The search covers 13 crystals of space group Immm that contain germanium, looking for a formation energy of −0.6237 eV/atom within 0.0800 eV/atom. I calculated the formation energy for one candidate at a time, with PBEsol in VASP.

From earlier calculations, the volume per atom of each candidate is already known:

```
candidate    volume per atom (Å³)
CrGe2S3                    17.712
HfGeSn2O8                  11.592
ZrNbGe2                    17.512
Ge2PbTe3                   28.340
Co2PtGe6                   15.657
Ge3SnO8                    10.133
ZrGe3O8                    10.331
Pd2Pt4Si2Ge                15.600
EuZnGe                     21.354
Zr2ZnNiGe2                 16.038
HfSiGe2O8                   9.836
Ge5Se3S2                   20.530
Ge3PbO8                    10.581
```

Earlier results for crystals of space group Immm that contain germanium show that those with a larger volume per atom mostly have a higher formation energy. That gives a sensible way to choose which candidate to try.

I started with ZrGe3O8, which gives −2.1325 eV/atom. Since the value falls short, the next candidate is Ge5Se3S2, whose volume per atom of 20.530 Å³ is larger. The result is −0.2418 eV/atom. Drawing a straight line through the last two points, the target should lie near a volume per atom of 18.470 Å³. The closest remaining candidate is CrGe2S3 at 17.712 Å³, which gives −0.2892 eV/atom. The result is above the target. I therefore moved to a crystal with a smaller volume per atom, namely Pd2Pt4Si2Ge (15.600 Å³), which gives −0.6402 eV/atom. This crystal is the answer, since its result is within the tolerance of the target.